We look for the crystal among 13 crystals that contain silicon whose band gap is 1.7 eV, within 0.2 eV, and calculate the band gap of one candidate at a time with RPBE in SIESTA. All calculations start from structures that PBE had already relaxed. Each candidate's mean atomic mass is known in advance, as the following table shows.

```
candidate,structure,mean atomic mass (u)
HfSiO4,I4_1/a,45.10
Si2N2O,Cmc2_1,20.04
Zr2HfSiO8,Pmm2,43.08
HfSiGeN4,Cm,47.89
NiSi,Pnma,43.39
Ni4Si3Ge,Pm,48.96
SiO2,P3_221,20.03
Pd5PtSiGe2,Pm,100.06
La3Si2,P4/mbm,94.58
Zr2HfSi3C6,P31m,43.10
Ti2NiIrSi2,P2_1/m,67.14
LaTaSi2O8,I-4,42.00
Si3Ge2,Cm,45.90
```

Earlier results indicate that, within crystals that contain silicon, the band gap is mostly smaller where the mean atomic mass is higher. This trend guides the selection.

A calculation for LaTaSi2O8, the first candidate, yields 3.0 eV. Too high, so we pick a crystal with a higher mean atomic mass. The choice is Ni4Si3Ge, at 48.96 u, which gives 0.0 eV. From the last two results, a linear estimate places the target at a mean atomic mass of about 45.02 u. We choose HfSiO4, whose mean atomic mass of 45.10 u is nearest, and obtain 4.9 eV. Since the value is too high, the search moves to HfSiGeN4, whose mean atomic mass is higher at 47.89 u. Its result is 1.6 eV. This matches the target of 1.7 eV, and the search stops after four runs.